How the minimum direct gap of ZnCdSeS (Pmm2) responds to biaxial strain in the (100) plane

We seek the biaxial strain in the (100) plane for which the minimum direct gap of ZnCdSeS (Pmm2) equals 1.845 eV within 0.010 eV. The calculations are done with HSE06@PBE using GPAW. The crystal structures were relaxed beforehand with PBEsol. The set of possible settings was limited to 0, +0.75, +1.5 and +2.25 %.

The starting point is 0 %. It gives 1.935 eV.

Since the first setting lies at one end of the range, a result that is too high leaves only one side open. The search moves to +0.75 %. This run gives 1.849 eV. The result falls within the tolerance. In total, the search took two runs.